The objective was a mean nearest-neighbour distance of 2.2348 Å (tolerance 0.0005 Å) for TaNb3C2N2 (Pmm2), adjusted through the biaxial strain in the (001) plane. Runs were done in UPET 0.3.1 with PET-OMAD-S. The available runs covered 0, +0.5, +1 and +1.5 %, and nothing in between or beyond.

The first run, at 0 %, gave 2.2308 Å. Because stretching a crystal usually moves its atoms apart, and because the value so far was too low, the search continued with +1 %. This run gave 2.2381 Å. A straight-line estimate through the last two results gave roughly +0.55 %. Rounded to the nearest available setting, +0.5 %, this yielded 2.2349 Å. The result met the target of 2.2348 Å within the tolerance, so no further runs were made.